I sought the pressure at which the maximum zone-centre phonon frequency without LO shift of LuAuSn (half-Heusler) reaches 137.61 cm⁻¹ within 0.40 cm⁻¹, using PBE calculations in VASP 6.6.1. Calculations can be carried out only at the following settings: 0, 1, 2 and 3 GPa.

My first run used 0 GPa and gave a value of 134.22 cm⁻¹. My first run, at an end of the range of settings, fell short of the target. With every remaining setting on one side of it, I continued with 2 GPa and obtained 140.28 cm⁻¹. A linear estimate from the last two runs places the target near 1.1 GPa. I therefore ran at 1 GPa, the closest setting available, and obtained 137.33 cm⁻¹. This is close enough to 137.61 cm⁻¹ to fall within the tolerance, so no further runs were needed.